**Mg2Cd2Te3Se (Fmm2): choice of biaxial strain in the (001) plane for a target minimum direct gap**

Question: which biaxial strain in the (001) plane brings the minimum direct gap of Mg2Cd2Te3Se (Fmm2) to 1.19 eV, within 0.01 eV? Method: PBEsol in GPAW 26.7.0. The settings that can be computed are 0, +0.8, +1.6 and +2.4 %.

The first run, at 0 %, gives 1.32 eV. The first run sat at the edge of the available settings. It came out too high. Settings on only one side are left to try. The run with +1.6 % gives 1.24 eV. The next setting comes from a straight line through the last two runs, which gives about +2.60 %. The nearest available choice is +2.4 %. The run there gives 1.19 eV. The result meets the target within the tolerance. No further runs are needed.